Calculations with r2SCAN in VASP, one candidate at a time, are used to find which of 12 films that contain chromium has a net spin moment per atom of 0.79 μB, allowing 0.01 μB.

Earlier calculations already provide the mean nearest-neighbour distance of each candidate, listed in the table below.

| candidate | crystal structure | film | mean nearest-neighbour distance (Å) |
|---|---|---|---|
| Nb2CrCN2(010) | Imm2 | 6.5 Å | 2.0946 |
| CrO2(100) | P4_2/mnm | 11.0 Å | 1.8546 |
| CrSi2(0001) | P6_222 | 4.2 Å | 2.4453 |
| NaCrSe2(11-20) | R-3m | 7.3 Å | 2.5679 |
| Sr2CrO4(001) | I4/mmm | 18.8 Å | 2.1040 |
| NaCrS2(11-20) | R-3m | 7.1 Å | 2.4353 |
| NbCrO4(100) | I-4m2 | 3.9 Å | 1.8828 |
| YCrO3(001) | Pnma | 10.4 Å | 2.0115 |
| CrCuS2(11-20) | R3m | 3.5 Å | 2.2227 |
| KCrS2(11-20) | R-3m | 3.6 Å | 2.5156 |
| CsCrCl3(100) | C2/m | 6.2 Å | 2.6212 |
| HfTiCrN3(010) | Imm2 | 6.5 Å | 2.0995 |

For films that contain chromium, previous calculations show that those with a larger mean nearest-neighbour distance usually also have a larger net spin moment per atom, and the search makes use of this trend.

To start with, KCrS2(11-20) is calculated and gives 0.75 μB.

Being too low, the result points towards a larger mean nearest-neighbour distance, so NaCrSe2(11-20) is tried next. Its mean nearest-neighbour distance is 2.5679 Å, and it yields 0.75 μB.

That is too low, so the next candidate should have a larger mean nearest-neighbour distance: CsCrCl3(100), with 2.6212 Å. It gives 0.80 μB.

That falls inside the tolerance, so this is the crystal the search set out to find.